We want to find the isotropic strain at which ZnCu (CsCl type) has a pressure of 5.9 GPa, to within 0.8 GPa, using PBE calculations in the unnamed plane-wave code. Calculations are available only at the following settings: -3, -2.5, -2, -1.5, -1, -0.5, +0.5, +1, +1.5, +2, +2.5 and +3 %.

Starting at -2.5 %, the result is 10.5 GPa. With the result too high, we can rely on a simple physical fact: compressing the lattice raises the pressure. The setting that this suggests next is -2 %, and it gives 8.1 GPa. Following a straight line through the previous two results leads to about -1.54 %, so the next run is at -1.5 %. It gives 5.8 GPa. This is close enough to 5.9 GPa to end the search, which took three runs in total.